**Which of the crystals that contain sulfur reaches the target minimum direct gap**

We ask which of 8 crystals that contain sulfur has a minimum direct gap of 1.29 eV, within 0.05 eV, and calculate the minimum direct gap one candidate at a time with HSE06 in the unnamed plane-wave code. A relaxation with r2SCAN+rVV10 precedes these calculations and fixes the structures.

For every candidate, we know the mean atomic mass in advance, as the table shows.

```
candidate  structure  mean atomic mass (u)
ZrPtS4          C2/m                 69.09
PbS        rock salt                119.63
HfPtS4          C2/m                 83.64
PtSnS4          C2/m                 73.67
SiPS3             Pc                 31.05
ZrS2            R-3m                 51.78
WS2              R3m                 82.65
Mo4Te5S3          Cm                 93.17
```

The search draws on earlier results for crystals that contain sulfur, in which the minimum direct gap is mostly smaller where the mean atomic mass is higher.

Our first calculation, on PtSnS4, returns 2.23 eV. The result exceeds the target. We therefore pick PbS, whose mean atomic mass is higher at 119.63 u, and obtain 0.81 eV. Since the value lies below the target, we choose a lower mean atomic mass and calculate Mo4Te5S3 (93.17 u), which gives 1.38 eV. The screening stops at this point. For the target of 1.29 eV, the results so far and the guiding rule call for a mean atomic mass between 93.17 u and 119.63 u. None of the candidates still untried lies in that interval. Of the crystals computed, Mo4Te5S3 comes closest, with 1.38 eV.